Searching crystals that contain germanium for a target mean nearest-neighbour distance

The aim is to find, among 9 crystals that contain germanium, a crystal whose mean nearest-neighbour distance is 2.611 Å within 0.010 Å. Each candidate is calculated in turn with PBEsol in VASP.

The mean atomic mass of each candidate is already known:

| candidate | mean atomic mass (u) |
|---|---|
| PdIrGe (P4/nmm) | 123.8 |
| CuAgHgGeSe4 (Aem2) | 95.1 |
| Si5Ge5SnC (Pm) | 52.9 |
| Ti2AlSi2Ge (C2) | 41.9 |
| ZrTa5NiGe2 (Amm2) | 133.3 |
| Ni2Ru2SiGe3 (Pm) | 70.7 |
| In2CdGeO6 (P-6m2) | 51.1 |
| SiGe2Sn (R3m) | 73.0 |
| PdWGe (P4/nmm) | 121.0 |

Among crystals that contain germanium, a higher mean atomic mass mostly goes with a larger mean nearest-neighbour distance, according to earlier results. The choice of candidate follows this.

1. The search starts with PdIrGe, which gives 2.418 Å.
2. Too low, so the search moves to a higher mean atomic mass. ZrTa5NiGe2, at 133.3 u, gives 2.608 Å.

This crystal meets the target within the tolerance, which ends the search.